Suppose we need an elastic constant C44 of 67.78 GPa, within 4.00 GPa, and have 11 crystals of two elements to choose from. Using MACE-MPA-0 in MACE, we calculate the elastic constant C44 of one candidate after another. The table below lists the volume per atom of every candidate, taken from earlier calculations.

| candidate | volume per atom (Å³) |
|---|---|
| CoGe (CsCl type) | 11.93 |
| SnS (rock salt) | 25.14 |
| HfFe (WC type) | 16.53 |
| SrPb3 (Cu3Au type) | 32.11 |
| PbTe (rock salt) | 35.37 |
| Ni2O3 (R-3c) | 9.25 |
| SiGe3 (P-6m2) | 22.71 |
| GaAs (rock salt) | 18.95 |
| CaHg (CsCl type) | 27.51 |
| AlCo (CsCl type) | 11.58 |
| V2N (rutile) | 10.81 |

We can use a trend from earlier results: in crystals of two elements, a larger volume per atom usually comes with a lower elastic constant C44.

First comes PbTe: 12.61 GPa. This lies below the target. A crystal with a smaller volume per atom comes next, namely SnS (25.14 Å³), and the result is 12.01 GPa. The rule of thumb fails for SnS: its result moved away from the target. The volume per atom is not the whole story, so we go on. Since the value is too low, the next candidate has a smaller volume per atom: CoGe with 11.93 Å³, giving 36.23 GPa. Too low. We pick a crystal with a smaller volume per atom, Ni2O3 (9.25 Å³), and get 69.62 GPa. That is close enough to the target of 67.78 GPa, so this crystal is the answer.